Matching a required density within a set of crystals that contain tellurium

The task is to pick out, from 11 crystals that contain tellurium, a crystal whose density is 5.422 g/cm³ within 0.100 g/cm³. Candidates are run one after another with LDA in VASP 6.6.1. Before starting, the mean atomic mass of each crystal is available, as follows.

| candidate | mean atomic mass (u) |
|---|---|
| HfTe (WC type) | 153 |
| In4TeSe2S (P3m1) | 97 |
| MoTeS (P6_3mc) | 85 |
| HfTe2 (Fd-3m) | 145 |
| BiSb3Te6 (R3m) | 134 |
| PtTe2 (Fd-3m) | 150 |
| TiSnTe2S2 (Pm) | 81 |
| ZnHg2Te3 (Imm2) | 142 |
| Mg6Te3SeS2 (Cm) | 56 |
| GeBi2Te4 (R-3m) | 143 |
| Hg3TeS2 (P3m1) | 132 |

Guide for the search: among crystals that contain tellurium, the mean atomic mass and the density have mostly risen together in earlier results, a higher mean atomic mass going with a higher density. First candidate: HfTe, density 11.434 g/cm³. Since the last result is too high, tried Mg6Te3SeS2 (a lower mean atomic mass, 56 u) and got 3.404 g/cm³. A straight line through the last two results puts the target at a mean atomic mass of about 80 u. Nearest of those left is TiSnTe2S2, at 81 u, and it gives 5.417 g/cm³. This crystal meets the target of 5.422 g/cm³. Search ended after three runs.